The aim is to find, among 9 crystals that contain indium, a crystal with a shear modulus of 30.7 GPa, allowing 3.0 GPa. Calculations with PET-OMAD-S in UPET 0.3.1 are done for one candidate after another. Earlier calculations provide the volume per atom for all of the candidates, summarised in the table that follows.

\begin{tabular}{lrr}
\hline
candidate & structure & volume per atom (Å³) \\
\hline
Ga3InN4 & P-43m & 12.35 \\
AlGaIn2Sb4 & I-4 & 31.55 \\
Lu2In3Sn3 & Pmm2 & 24.03 \\
GaInSbN & Pmm2 & 20.94 \\
Lu3InPt3Sn2 & Amm2 & 20.36 \\
In4Au & Ccce & 24.09 \\
Ga3InN4 & Cm & 12.38 \\
Lu3InC & Pm-3m & 21.06 \\
Al3In & Cu3Au type & 18.62 \\
\hline
\end{tabular}

Earlier results for crystals that contain indium show that those with a larger volume per atom mostly have a lower shear modulus. This trend guides the choice among the candidates.

The first candidate is Ga3InN4 (P-43m), and its shear modulus comes out as 82.6 GPa. Since the value is too high, we move to a crystal with a larger volume per atom, namely Lu2In3Sn3 at 24.03 Å³. Its result is 16.6 GPa. A straight line through the last two results puts the target at a volume per atom of about 21.53 Å³. Among the remaining candidates, Lu3InC comes nearest, at 21.06 Å³, and it gives 65.5 GPa. After three runs, the search closes without finding the crystal it was looking for. Judging from the results and the guiding rule, that crystal should have a volume per atom somewhere between 21.06 Å³ and 24.03 Å³, yet no remaining candidate lies in this interval. The nearest value obtained was 16.6 GPa, for Lu2In3Sn3.